# Crystals that contain cadmium and the search for a wanted density

Using LDA in CP2K, we calculate the density of 9 crystals that contain cadmium one after the other until one reaches 4.02 g/cm³ within 0.08 g/cm³.

Each candidate comes with a known mean atomic mass, listed here.

```
candidate,structure,mean atomic mass (u)
Mg4CdTe4Se,R-3m,80
AlInCdO4,R3m,45
Cd4Te3S,Cm,108
Zn3CdSe4,P-4m2,78
MgCdSe2,Cm,74
Al2CdS4,spinel,42
Cs2CdSnCl6,P4/mmm,71
VCdO3,Cmcm,42
Mg2Cd2Te3Se,Pmmm,92
```

The choice of candidates draws on earlier results for crystals that contain cadmium: within this group, a higher density mostly accompanies a higher mean atomic mass.

We begin with MgCdSe2, which gives 4.58 g/cm³.

Since the result exceeds the target, the next candidate has a lower mean atomic mass. We take Cs2CdSnCl6 (71 u) and find 3.98 g/cm³.

This is the crystal the search looks for, and the search ends after two runs.